### The change in volume per atom of HfSi3Ge2C2 (P3m1) as a function of the pressure

Using GPAW 26.7.0 with PBE, we search for the pressure at which the change in volume per atom of HfSi3Ge2C2 (P3m1) equals −7.9 % to within 0.3 %. Keep in mind that runs are possible at 4, 8, 12 and 16 GPa and at no other settings.

At 8 GPa, the first calculation yields −5.5 %.

The result exceeds the target, and we do not yet know which way to go. So we try 12 GPa, where the value is −7.8 %.

The result is within the tolerance of the target value, so no further runs are needed. In total the search took two runs.